We seek, among 10 crystals with the Heusler structure, a crystal with a lattice parameter a of 6.012 Å to within 0.030 Å. Each candidate is calculated in turn with PBE, using CP2K 2026.2. The mean atomic mass is already known for every candidate and is listed in the table below.

```
candidate,mean atomic mass (u)
AlFe2W,81
FeCo2Si,50
TiNi2Au,91
LiGa2Pt,85
VAlFe2,47
TiVRu2,75
TiNbMo2,83
AgAuPd2,129
NbAlFe2,58
TaAlFe2,80
```

For crystals with the Heusler structure, earlier results suggest a simple guide: a higher mean atomic mass usually comes with a larger lattice parameter a. The choice of candidates follows this rule. The search starts with AlFe2W, and the result is 5.844 Å. To raise the result, a crystal with a higher mean atomic mass is chosen, namely TiNi2Au at 91 u, and it yields 6.025 Å. That agrees with 6.012 Å within the tolerance, so this crystal is the one we were looking for.